## Selecting from crystals of space group P3m1 by density of states near the Fermi level

For 10 crystals of space group P3m1, r2SCAN+D3(BJ) calculations in VASP determine the density of states near the Fermi level one crystal at a time until one matches 0.10 states/eV per atom within 0.02 states/eV per atom.

The following table gives the known mean atomic mass for all candidates.

| candidate | mean atomic mass (u) |
|---|---|
| ReMoTe2Se2 | 116 |
| Zn3SiSe | 61 |
| TaReTe2S2 | 114 |
| TaWMoS6 | 73 |
| TaSn2SeS5 | 73 |
| TaWSe2S2 | 98 |
| AlGa2AsN2 | 45 |
| TiWTeS3 | 76 |
| Si2GeC | 35 |
| TaMoTe2Se2 | 115 |

In earlier results, crystals of space group P3m1 whose mean atomic mass is higher mostly show a density of states near the Fermi level that is higher. The choice of candidates relies on this.

Zn3SiSe comes first and gives a density of states near the Fermi level of 0.15 states/eV per atom.

Since the value is too high, we move to a lower mean atomic mass and calculate AlGa2AsN2 (45 u), which yields 0.09 states/eV per atom.

This crystal reaches the target of 0.10 states/eV per atom within the tolerance, and the search stops.